This section identifies which of 10 crystals that contain chlorine has a band gap of 8.067 eV, within 0.200 eV. We calculated candidates one by one with G0W0@PBE in VASP 6.6.1. The crystal structures had been relaxed beforehand with PBEsol.

The table lists the mean atomic mass of each candidate, which was already known.

| candidate | mean atomic mass (u) |
|---|---|
| AgCl (wurtzite) | 72 |
| Cs2BrCl (P4/mmm) | 95 |
| CdHClO (P6_3mc) | 41 |
| Rb2LiInCl6 (Fm-3m) | 51 |
| KNa2Cl3 (Immm) | 32 |
| NaCl (rock salt) | 29 |
| K2LiBiCl6 (P4/mmm) | 51 |
| Li6IBrCl4 (Cmmm) | 33 |
| K3BrCl2 (P-3m1) | 45 |
| KCl (rock salt) | 37 |

We guided the choice by a trend seen in earlier results for crystals that contain chlorine. Those with a higher mean atomic mass mostly show a smaller band gap.

1. For Li6IBrCl4, the first candidate, the band gap is 7.381 eV.
2. To raise the result, we chose NaCl, whose mean atomic mass is lower (29 u). This gives 8.023 eV.

The result is within the tolerance, so the search ends with this crystal after two runs.